**Matching a set Debye temperature: survey of crystals that contain sulfur**

This memo sets out a search among 13 crystals that contain sulfur for a Debye temperature of 513 K within 10 K, calculating one candidate at a time with MACE-MPA-0 in MACE.

Previous calculations provide the mean nearest-neighbour distance for each candidate, as follows.

| candidate | mean nearest-neighbour distance (Å) |
|---|---|
| Zr4Te3SO4 (R3) | 2.3437 |
| SnSbPS6 (R3) | 2.3544 |
| Cs4SeS (R-3m) | 3.5909 |
| MgCd2SeS2 (P3m1) | 2.5488 |
| Cu3BiS4 (P-43m) | 2.3379 |
| Zr2HfWS8 (C2/m) | 2.4947 |
| Y2Tl2S3O (Pm) | 2.6362 |
| TaS (I4_1md) | 2.4975 |
| Cs8TeSeS2 (C2/m) | 3.6056 |
| Mg2HgSeS2 (P3m1) | 2.5317 |
| Ca2Ti2SO5 (Fmm2) | 2.0028 |
| Zn4Hg4Se3S5 (Cm) | 2.4409 |
| NdTiSO2 (P4/mmm) | 2.2291 |

In crystals that contain sulfur, earlier calculations show the Debye temperature tending to be lower when the mean nearest-neighbour distance is larger. Candidates are chosen with this in mind.

The first candidate is MgCd2SeS2, with a Debye temperature of 216 K.

This is below the target, so a crystal with a smaller mean nearest-neighbour distance was chosen next: Ca2Ti2SO5, whose mean nearest-neighbour distance is 2.0028 Å. It gives 507 K.

This is the crystal sought, and the search ends after two runs.